Minimum direct gap of Mg4ZnO5 (R-3m) as a function of biaxial strain in the (10-10) plane

The aim was to find the biaxial strain in the (10-10) plane at which the minimum direct gap of Mg4ZnO5 (R-3m) reached 2.892 eV, within 0.030 eV. This was answered with vdW-DF-cx calculations in SIESTA 5.4.2. The structures used here came from an earlier relaxation with PBE. No runs were possible between or beyond the listed settings, which were -3, -1.5, 0, +1.5 and +3 %.

The run at 0 % came first and gave 3.339 eV. Too high so far. One run alone could not show the direction, and a second was made at −1.5 %, with 3.461 eV. Since the last step went the wrong way, +1.5 %, on the opposite side, was tried next. It gave 3.105 eV. A linear estimate from the last two runs put the target at about +3.3 %. The run was made at +3 %, the nearest available, and gave 2.884 eV. That met the target of 2.892 eV within the tolerance, so the search stopped.

The following table lists the runs in the order they were made.

| strain (%) | minimum direct gap (eV) |
|---|---|
| 0 | 3.339 |
| −1.5 | 3.461 |
| 1.5 | 3.105 |
| 3 | 2.884 |